Among 11 crystals of space group I4/mmm, the goal is a density of 8.35 g/cm³, within 0.40 g/cm³. Candidates are calculated individually with PBEsol using Quantum ESPRESSO 7.5. The mean atomic mass is already known for every candidate, as listed below.

| candidate | mean atomic mass (u) |
|---|---|
| NiW2 | 142 |
| Pb4Se3S | 137 |
| MnAu2 | 150 |
| Ba2Hf2S5O | 81 |
| W2S5O | 68 |
| TlCo2S2 | 77 |
| Cs2AgAuCl6 | 78 |
| YNi2P2 | 54 |
| Zr2AlN3 | 42 |
| Ba3Bi2O6 | 84 |
| Sr2MoO4 | 48 |

For crystals of space group I4/mmm, earlier results show that those with a higher mean atomic mass mostly have a higher density. That helps decide which candidate to try next. The first candidate is YNi2P2, with a density of 6.54 g/cm³. Since the result is too low, I moved to a crystal with a higher mean atomic mass, namely W2S5O (68 u), which gives 4.98 g/cm³. For W2S5O the result moved away from the target, which shows that the mean atomic mass alone is not a reliable guide. Since the result is too low, I moved to a crystal with a higher mean atomic mass, namely Ba3Bi2O6 (84 u), which gives 7.33 g/cm³. Too low, so the next choice is NiW2, whose mean atomic mass is higher at 142 u. The result is 16.72 g/cm³. The value is above the target. A crystal with a lower mean atomic mass is needed, so I took Pb4Se3S (mean atomic mass of 137 u), and it gives 8.29 g/cm³. So this is the one, and the search ends after five runs.